Which of 10 crystals of space group Fm-3m has an elastic constant C12 of 160.55 GPa, within 5.00 GPa? The elastic constant C12 is calculated for one candidate at a time, with HSE06 in the unnamed code. For each candidate, the mean nearest-neighbour distance had already been calculated. These values are collected in the table below.

```
candidate  mean nearest-neighbour distance (Å)
In2Ni6C                                   2.05
Mg2Sc6N                                   2.43
VMo3                                      2.68
CaMnF6                                    1.86
KBaV2O6                                   2.08
Mg2Sc6O                                   2.44
KBaTa2O6                                  2.18
Ba2TiTaO6                                 2.18
MgMnF6                                    1.82
TiRh7                                     2.68
```

The choice was guided by earlier results for crystals of space group Fm-3m, in which the elastic constant C12 is mostly higher where the mean nearest-neighbour distance is larger.

The first candidate is MgMnF6, and its elastic constant C12 comes out as 27.98 GPa.

Since the value is too low, a candidate with a larger mean nearest-neighbour distance is chosen. Mg2Sc6O (2.44 Å) gives 46.04 GPa.

With the result too low, VMo3 is taken next, as its mean nearest-neighbour distance of 2.68 Å is larger. It gives 158.83 GPa.

The target of 160.55 GPa is matched within the tolerance by this crystal, and the search was closed after three runs.